### The mean nearest-neighbour distance of Mo4Te3S5 (Cm) as we varied the biaxial strain in the (100) plane

We wanted to find the biaxial strain in the (100) plane at which Mo4Te3S5 (Cm) had a mean nearest-neighbour distance of 2.4678 Å, give or take 0.0004 Å. For that we ran PBE+D3(BJ) in VASP. Only the settings -1.5, -1, -0.5 and 0 % are admissible for the calculations.

Our first try was at 0 %, which came out at 2.4735 Å.

At this point the value was too high. We knew that stretching a crystal usually moves its atoms apart, so we moved to -0.5 %, which gave 2.4706 Å.

Going by a straight line through the two latest results, the target sat at roughly -0.98 %. The closest setting on offer was -1 %, which came out at 2.4679 Å.

This result was close enough to the target of 2.4678 Å, and the search ended after three runs.